## Finding a crystal with a chosen Debye temperature among crystals of space group Amm2 that contain tungsten

Which of 12 crystals of space group Amm2 that contain tungsten has a Debye temperature of 427 K, within 8 K? To find out, the Debye temperature was calculated for one candidate after another with PET-OMat-S in UPET 0.3.1. For each candidate, the known mean atomic mass is shown in the table below.

| candidate | mean atomic mass (u) |
|---|---|
| Ti3VW2N6 | 53.9 |
| TaNb2WP4 | 84.3 |
| VW2N3 | 76.8 |
| Co3Ni3W2 | 90.1 |
| TaCr2WP4 | 74.1 |
| Ta2W3CN4 | 98.1 |
| TaWSi3Ge | 86.9 |
| MnWB2 | 65.1 |
| VW2CN2 | 76.4 |
| TiCo4Ir2W | 106.5 |
| TaNb4W8Mo | 151.4 |
| WMoSi2Ge2 | 80.2 |

Previous results indicate that, for crystals of space group Amm2 that contain tungsten, those with a higher mean atomic mass tend to have a lower Debye temperature. I used this to select the candidates.

1. First, MnWB2 was calculated, and the result is 591 K.
2. The value is above the target, so the next candidate has a higher mean atomic mass. This is TiCo4Ir2W (106.5 u), which gives 439 K.
3. As this is too high, a crystal with a higher mean atomic mass was needed, and TaNb4W8Mo, at 151.4 u, gives 318 K.

The search therefore ended without a match. On the basis of the results so far and the rule guiding the search, the crystal being sought should have a mean atomic mass between 106.5 u and 151.4 u, yet none of the untried candidates falls within that range. The closest result was that of TiCo4Ir2W, at 439 K.